# Finding the biaxial strain in the (001) plane that gives SiO2 (rutile) the wanted minimum direct gap

The question for SiO2 (rutile) is which biaxial strain in the (001) plane puts its minimum direct gap at 5.655 eV, allowing 0.050 eV either way. We find out with PW91 calculations in FLEUR MaX-R8.1. The geometries were not relaxed in this step, but earlier with PBEsol. The settings available for the runs were -3, -1.5, 0, +1.5 and +3 %, and no others.

Starting with 0 %, we get 5.402 eV.

This is too low, but a single point does not show the direction, so we make a second run at −1.5 %. The result is 5.667 eV. Since the result now agrees with the target within the tolerance, no further runs are needed.